Which of 12 crystals of space group Immm that contain carbon has a density of 8.7 g/cm³, to within 0.5 g/cm³? The density is calculated for one candidate at a time, with PBEsol in the unnamed code.

The mean atomic mass needs no calculation, as it is known for all candidates. It is shown in the table below.

```
candidate  mean atomic mass (u)
Mg3RuC4                   27.75
Ti2VC3                    30.45
HfTi2C3                   51.71
NaC                       17.50
LiC                        9.48
Ca3MgC8                   20.05
Ti2TaC3                   52.12
ZrTa6C7                   90.07
Ta2CrC3                   74.99
Ga3RuC4                   44.79
V3CN2                     32.14
Ta6NbC7                   90.19
```

Previous work on crystals of space group Immm that contain carbon shows that a higher mean atomic mass mostly comes with a higher density, which gives us a sensible order in which to try the candidates. The first candidate is Ti2VC3, whose density comes out at 5.3 g/cm³. Since the value is too low, we try Ti2TaC3, whose mean atomic mass is higher at 52.12 u. The result is 8.4 g/cm³. That is within the tolerance, so the search ends here after two runs.